The task in this entry is to find the strain along [100] under uniaxial stress at which the volume per atom of TiSi (Pnma) comes to 14.888 Å³, with a tolerance of 0.010 Å³. I use PET-OMat-S in UPET. For this question I am restricted to runs at -1, 0, +1 and +2 %.

The first run, at 0 %, gives 14.947 Å³. Because stretching a crystal usually gives it more volume, a value that is too high tells me which side to search. I choose −1 % and obtain 14.883 Å³.

This result lies close enough to 14.888 Å³, and the search ends after two runs. Exactly 14.888 Å³ would, by interpolation between the runs, lie at about −0.92 %.